A target volume per atom among crystals that contain nickel

Which of 9 crystals that contain nickel has a volume per atom of 11.243 Å³, within 0.100 Å³? To find out, we calculate the volume per atom with HSE12s in the unnamed code for one candidate after another.

Each candidate's mean atomic mass is known in advance and appears in the table below.

| candidate | structure | mean atomic mass (u) |
|---|---|---|
| Ni2Mo | Immm | 71.1 |
| VNi2 | Immm | 56.1 |
| Ni2B | I4/mcm | 42.7 |
| VNi4Mo | Pmmn | 63.6 |
| TaNi6Si4 | P-6m2 | 58.7 |
| Al2NiPt | Heusler | 76.9 |
| TiNi3 | Cu3Au type | 56.0 |
| InNiSn | I4/mmm | 97.4 |
| NiCu4Sn | C2 | 71.9 |

Among crystals that contain nickel, a higher mean atomic mass has mostly gone with a larger volume per atom in earlier results. We use this to pick the next candidate.

For the first candidate, TaNi6Si4, the volume per atom comes out as 11.527 Å³.

The value is too high, which points to a lower mean atomic mass. The next choice, TiNi3 at 56.0 u, yields 11.219 Å³.

This is the crystal we were looking for, and the search ends here.